Tuning the lattice parameter c of Al12CuRu (Amm2) by pressure

Exercise: at which pressure does the lattice parameter c of Al12CuRu (Amm2) reach 6.419 Å, within 0.010 Å? Calculations with PBEsol in the unnamed code answer this. We may compute the crystal at 0, 2.5, 5 and 10 GPa and at no other setting.

We begin at 5 GPa and obtain 6.503 Å. With the value too high and given that pressure usually shortens the lattice parameters, the search moves to 10 GPa. Result: 6.415 Å.

This lies within the tolerance, so the search ends after two runs. Exactly 6.419 Å would lie at about 9.77 GPa, by interpolation between the runs.